The aim is to find the share of P replaced by As at which AlP (zinc blende) has a volume per atom of 21.75 Å³, within 0.10 Å³. The runs use revPBE+D3(BJ) in VASP 6.6.1. Calculations are available only at 0, 25, 50, 75 and 100 %.

At 0 %, the first result is 19.88 Å³. A result that is too low at an extreme setting leaves settings on one side only. The search therefore continued with 50 %. This run gave 21.09 Å³.

A straight line through the last two runs reaches the target at about 77 %. The nearest available setting is 75 %. It gives 21.73 Å³. This is close enough to the target. The search took three runs in all.

The following table summarizes the runs. Their order is the order in which they were made.

\begin{tabular}{lr}
\hline
share replaced (\%) & volume per atom (Å³) \\
\hline
0 & 19.88 \\
50 & 21.09 \\
75 & 21.73 \\
\hline
\end{tabular}